For GaIn3Te4 (single layer), the electron affinity should reach 4.65 eV, within 0.03 eV. The task is to find the biaxial strain in its plane at which this happens. Each run is a PBE calculation in GPAW. Results can be computed for 0, +1.5, +3 and +4.5 %, but not for any other setting.

At 0 %, the first run gives 4.13 eV. The first result, taken at the outermost setting, was under the target. The search can only move one way from there, so +1.5 % followed, giving 4.30 eV. The last two runs define a straight line. This line reaches the target at roughly +4.6 %. The run at the nearest setting, +4.5 %, gives 4.64 eV. This is within the tolerance. The search is complete.